**Search over share of Te replaced by S for a chosen Debye temperature of KLiTe (P4/nmm)**

This search determined the share of Te replaced by S at which the Debye temperature of KLiTe (P4/nmm) equalled 207.7 K within 7.0 K, using PET-OMAD-S in UPET 0.3.1. The available settings were limited to 0, 25, 50, 75 and 100 %, and no runs were made at other values.

At 25 %, the starting point, the result was 227.7 K.

Because the value was too high and the direction of change was not yet known, 50 % was tried next, with a result of 252.2 K.

From the last two runs, a linear estimate placed the target at roughly 5 %. The nearest setting available was 0 %, which gave 205.7 K.

With this value inside the tolerance, the search was complete after three runs.